At which pressure would the mean nearest-neighbour distance of ZrTe (Pnma) come to 2.871 Å, within 0.001 Å? We answered this with r2SCAN runs in VASP 6.6.1. The available runs covered 0, 1, 2 and 3 GPa and no other settings.

Starting at 0 GPa, we obtained 2.885 Å.

1 GPa came next and gave 2.878 Å. It was chosen because the value had been too high and pressure usually brings the atoms closer together.

A linear estimate from the last two runs put the target near 2.0 GPa, so we ran at 2 GPa, the closest setting available. It gave 2.871 Å.

It was within the tolerance, so the search stopped there.